The aim is to find, among 12 crystals that contain tellurium, one with a longitudinal speed of sound of 2.921 km/s to within 0.090 km/s. Each candidate was calculated in turn with MACE-MPA-0 in MACE.

Each candidate's mean atomic mass, already known, is given below.

| candidate | mean atomic mass (u) |
|---|---|
| KDyTe2 (R-3m) | 114.20 |
| ZrHfTeSO2 (P2_1) | 76.90 |
| LaBiTeO2 (I4mm) | 101.50 |
| Mg2AlCuTe4 (I-42m) | 81.19 |
| AlGa3GeSb2Te (Cm) | 84.99 |
| Mg3CdTe3S (Pmm2) | 75.02 |
| Sc2TeO6 (R-3) | 34.83 |
| Mg4TeS3 (Pm) | 40.12 |
| LiInTe2 (P3m1) | 94.24 |
| MgZnHg2Te4 (Pmm2) | 125.16 |
| PbTe (rock salt) | 167.40 |
| Al2TeO6 (P4_2/mnm) | 30.84 |

Earlier results for crystals that contain tellurium suggest that the longitudinal speed of sound is mostly lower where the mean atomic mass is higher, and the search uses this as a guide. The first candidate is ZrHfTeSO2, with a longitudinal speed of sound of 4.434 km/s. The result is above the target, so we moved to KDyTe2, whose mean atomic mass is higher at 114.20 u. It gives 3.146 km/s. From the last two runs, a linear estimate points to a mean atomic mass of about 120.72 u. MgZnHg2Te4, with 125.16 u, is closest among the rest and yields 3.055 km/s. That is too high, so next is a crystal with a higher mean atomic mass: PbTe, at 167.40 u. It gives 2.891 km/s. So this is the one, and the search is complete after four runs.